## Volume per atom of InN (wurtzite) as a function of share of In replaced by Al, and where it meets the target

For InN (wurtzite), the aim is to find the share of In replaced by Al at which the volume per atom becomes 13.81 Å³, within 0.30 Å³. This was done with PET-OMat-S, using UPET 0.3.1. I should say that runs are possible at 0, 37.5, 62.5, 87.5 and 100 % and at nothing in between.

At 87.5 %, the first calculation gave 11.23 Å³. This is below the target, but a single run doesn't show which way to move. A second run at 100 % gave 10.63 Å³. Going by a straight line through the last two points, the target should be reached near 34 %. The nearest available setting, 37.5 %, gave 13.80 Å³. This result is close enough to 13.81 Å³, so no further runs are needed. The search took three runs in total.

The runs described so far are listed below in the order they were made.

| share replaced (%) | volume per atom (Å³) |
|---|---|
| 87.5 | 11.23 |
| 100 | 10.63 |
| 37.5 | 13.80 |